### Which biaxial strain in the (001) plane gives ZrGeO4 (I4_1/a) the wanted volume per atom

The volume per atom of ZrGeO4 (I4_1/a) was to be brought to 11.09 Å³, within 0.04 Å³, by choosing the biaxial strain in the (001) plane. Each run used rigid-ion Morse in LAMMPS. Runs were possible only at 0, +1.5, +3 and +4.5 %.

The search started at 0 %, which gave 10.54 Å³. It is known that stretching a crystal usually gives it more volume. Because the current value was too low, +3 % was chosen next. It gave 10.96 Å³. The last two results, joined by a straight line, pointed to about +3.9 %. The nearest setting was +4.5 %, which gave 11.17 Å³. The search ended without a match. Neighbouring settings +3 % and +4.5 % bracketed 11.09 Å³, yet both missed the tolerance. +4.5 % came nearest with 11.17 Å³, and a straight line between the two results crossed the target near +3.9 %.